Calculations with PBEsol in Quantum ESPRESSO 7.5 are used to find, among 11 crystals that contain indium, one whose formation energy equals -0.560 eV/atom within 0.050 eV/atom. One candidate is calculated at a time.

The following table gives the known mean atomic mass for all candidates.

```
candidate    structure  mean atomic mass (u)
Li4In2CoAg         R3m                 53.03
GaIn2BAs4           Pm                 76.23
GaInBiSb           R3m                128.82
YGa2InN4          P2/m                 49.90
YGaInN3           C2/m                 52.58
Sc2GaInO6        P-3m1                 37.04
In5As2P3           R3m                 81.69
GaInSb2N4         P3m1                 60.51
CsRbInAgBr6      F-43m                 92.05
YAlInN3           P3m1                 45.45
AlGa4In2N7        Imm2                 45.25
```

Earlier results for crystals that contain indium show that those with a higher mean atomic mass mostly have a higher formation energy. This guides the choice of the next candidate.

The first calculation, for YAlInN3, yields -0.872 eV/atom. Too low, so the search moves to a higher mean atomic mass. YGaInN3, with 52.58 u, gives -0.554 eV/atom. With this result the target of -0.560 eV/atom is met within the tolerance, and this crystal is therefore the answer.